This brief looks for the thickness of a film with (11-20) faces at which Si2GeC (R3m) has a work function of 4.640 eV, to within 0.006 eV. The calculations use r2SCAN and are run with the unnamed code. For reference, the available settings are 5, 6.7, 8.4 and 10.1 Å, and no others.

The search starts at 5 Å, with a result of 5.009 eV.

A value above the target at the outermost setting leaves settings on one side only. The next, 8.4 Å, yields 4.643 eV. The result meets the target within the tolerance, which ends the search after two runs.